This study seeks the biaxial strain in the (001) plane that brings the mean nearest-neighbour distance of Cd2TeSe (Cm) to 2.677 Å, within 0.002 Å, by means of PET-OMAD-S calculations with UPET. The set of settings at which runs were possible comprises -2, -1, 0, +1 and +2 % and no others.

An initial calculation at 0 % yields 2.692 Å. The current value is too high. As stretching a crystal usually moves its atoms apart, the appropriate next setting is -1 %, for which the calculation returned 2.683 Å. The straight line through the preceding two runs meets the target at roughly -1.7 %. At the nearest available setting, -2 %, the result is 2.673 Å. The target of 2.677 Å lies between the results for -2 % and -1 %, which are neighbouring settings, but neither result falls within the tolerance. The closer of the two is -2 %, at 2.673 Å. Linear interpolation between them reaches the target at approximately -1.6 %.